This section determines the pressure at which Ti3CrCN3 (Cm) has a volume per atom of 9.27 Å³, within 0.01 Å³, using r2SCAN in the unnamed code. For this search, the permitted settings are 0, 1.5, 3, 4.5 and 6 GPa and no others.

The search begins at 0 GPa, which gives 9.46 Å³. Because pressure lowers the volume per atom, a value that is too high calls for a move toward 3 GPa. The run there gives 9.36 Å³. Drawing a straight line through the last two results puts the target near 5.7 GPa, so the next run is at 6 GPa. It gives 9.27 Å³. Since the result falls within the tolerance of the target, the search ends.